Locating a target maximum atomic spin moment within crystals of space group R-3m

Objective: identify which of 9 crystals of space group R-3m has a maximum atomic spin moment of 1.761 μB, within 0.040 μB. The maximum atomic spin moment is calculated for one candidate at a time with PW91 in FLEUR. Structural relaxation was performed separately, with PBE. Table: density of states near the Fermi level of each candidate, taken from earlier calculations.

| candidate | DOS within 0.2 eV of the Fermi level (states/eV per atom) |
|---|---|
| Nb3CrN4 | 0.49 |
| Fe2Co4SiPb | 0.62 |
| FeCo | 1.10 |
| Co3Rh | 1.24 |
| Ni4Pt | 1.65 |
| In2Fe3 | 0.93 |
| Fe2Co4SiSb | 0.60 |
| Co3Ir | 1.34 |
| FeNi | 0.91 |

Earlier results for crystals of space group R-3m show that those with a higher density of states near the Fermi level mostly have a smaller maximum atomic spin moment. This guides the choice of candidates.

Candidate 1: Fe2Co4SiPb. Calculated maximum atomic spin moment: 2.708 μB. Above target. Selecting a higher density of states near the Fermi level: Co3Rh, density of states near the Fermi level 1.24 states/eV per atom, result 1.824 μB. A straight line through the last two results puts the target at a density of states near the Fermi level of about 1.28 states/eV per atom. Of the remaining candidates, Co3Ir (1.34 states/eV per atom) comes nearest. It gives 1.785 μB. This is the crystal that was looked for. No further candidates are examined.